## Adjusting the density of BaTiO3 (P4mm) by biaxial strain in the (110) plane

The question for BaTiO3 (P4mm) is at which biaxial strain in the (110) plane its density reaches 6.271 g/cm³, within 0.010 g/cm³. We answer it with PBEsol calculations in the unnamed code. We cannot choose the setting freely, because runs are possible only at -2.4, -1.6, -0.8 and 0 %.

The first run, at -2.4 %, gives 6.338 g/cm³. Our current result is too high. We know from physics that stretching a crystal usually lowers its density. This points to -0.8 % as the next setting, and the calculation gives 6.192 g/cm³.

The linear estimate from the last two runs is about -1.67 %. The nearest available setting is -1.6 %, and there the value is 6.265 g/cm³. This result is close enough to the target of 6.271 g/cm³, and the search stops after three runs.